Worked exercise: using LDA in CP2K, determine the share of Si replaced by Ge for which the density of Si3Sn (P3m1) equals 3.733 g/cm³ to within 0.100 g/cm³. Runs are available at 0, 33.3, 66.7 and 100 % only, so the answer must be sought among these settings.

The first run, at 33.3 %, gives 4.429 g/cm³. The value is above the target. One run alone does not show the direction to move in, so we try 66.7 % next and obtain 5.108 g/cm³. This was a step in the wrong direction. A run at 0 %, on the other side, returns 3.736 g/cm³. This lies within the tolerance, so we are finished after three runs.